## Finding the strain along [001] under uniaxial stress that sets the mean nearest-neighbour distance of B2PN (Cm)

Here the strain along [001] under uniaxial stress is varied until the mean nearest-neighbour distance of B2PN (Cm) lies within 0.001 Å of 1.580 Å. Every run uses SevenNet-0+D3(BJ) and the program SevenNet. The calculations can be carried out only at the following settings: -2.4, -1.2, 0, +1.2 and +2.4 %.

At 0 % the calculation gives 1.584 Å.

As the current value is too high and stretching a crystal usually moves its atoms apart, the search moves to -1.2 %. This gives 1.580 Å. This meets the target of 1.580 Å within the tolerance, and the search ends after two runs.